# Finding the share of C replaced by O at which Hf2Ta3C5 (I4/mmm) has a desired lattice parameter c

The aim was to find the share of C replaced by O at which Hf2Ta3C5 (I4/mmm) attained a lattice parameter c of 22.5493 Å within 0.0050 Å. Calculations were performed with PBEsol in VASP. Only the settings 0, 4, 10 and 20 % were available for the calculations.

At 0 %, the initial run resulted in 22.4953 Å. An extreme setting was used first, and its result was too low. This left settings on one side only. Of these, 4 % was calculated next, with a result of 22.5105 Å. A straight line through the last two runs reached the target at about 14.2 %. The nearest available setting, 10 %, gave 22.5496 Å. With this value within the tolerance, the search ended.